Which pressure gives Ba2ZrTiO6 (P4/mmm) a lattice parameter c of 8.045 Å, to within 0.006 Å? Calculations with PBEsol in Quantum ESPRESSO 7.5 are used to find out. Consider only 0, 2, 4, 6 and 8 GPa, since runs at any other setting are not possible here.

Start with 0 GPa. The result is 8.130 Å. With the value too high, the next setting is chosen on the side indicated by the fact that pressure usually shortens the lattice parameters. This is 2 GPa, and the result is 8.099 Å.

A straight line through the last two runs reaches the target at about 5.5 GPa. The nearest available setting is 6 GPa, which gives 8.042 Å. This meets the target of 8.045 Å within the tolerance. The search ends after three runs.